Using revPBE in GPAW 26.7.0, I searched for the pressure at which HfSe2 (P4_2/nmc) has a lattice parameter c of 6.7539 Å, within 0.0040 Å. My runs can be set up at 0, 0.5, 1, 1.5 and 2 GPa and nowhere else.

The first run, at 0 GPa, gives 6.7946 Å. So far the value is too high. Since pressure usually shortens the lattice parameters, I moved to 0.5 GPa, which gives 6.7739 Å.

Drawing a straight line through the last two points puts the target at about 0.98 GPa. At 1 GPa, the closest available setting, the result is 6.7542 Å. That result lies close enough to the target of 6.7539 Å, and the search stops after three runs.

All runs are collected in the following table in the order in which they were carried out.

\begin{tabular}{lr}
\hline
pressure (GPa) & c (Å) \\
\hline
0 & 6.7946 \\
0.5 & 6.7739 \\
1 & 6.7542 \\
\hline
\end{tabular}